**Adjusting the biaxial strain in the (0001) plane to set the density of GaBAs2 (R3m)**

This search aims to find the biaxial strain in the (0001) plane at which GaBAs2 (R3m) attains a density of 5.21 g/cm³, to within 0.02 g/cm³, using PET-OMAD-S calculations in UPET 0.3.1. Runs were possible at -1.5, 0, +1.5 and +3 % and at no other settings, which limits the question to these points.

Starting at +3 %, the calculation returns 5.09 g/cm³. The value so far was too low. Because stretching a crystal usually lowers its density, the next run used 0 %, which gave 5.32 g/cm³.

Following a linear estimate of about +1.4 % from the last two runs, we take the closest available setting, +1.5 %, which gives 5.20 g/cm³. That is close enough to the target of 5.21 g/cm³, and the search is complete after three runs.